At which biaxial strain in the (001) plane does the mean nearest-neighbour distance of Nb3AsP2 (C2) reach 2.532 Å, within 0.001 Å? Calculations with PET-OMAD-S in UPET 0.3.1 answer this. Only the values -1.6, -0.8, 0, +0.8 and +1.6 % can be sampled in the calculations.

We start at 0 %. The result is 2.522 Å. The value so far is too low. We know that stretching a crystal usually moves its atoms apart. The next run therefore used +0.8 %. It gave 2.528 Å. The last two runs, joined by a straight line, point to about +1.33 %. At +1.6 %, the nearest available setting, the result is 2.531 Å. This result lies close enough to the target of 2.532 Å. The search stops after three runs.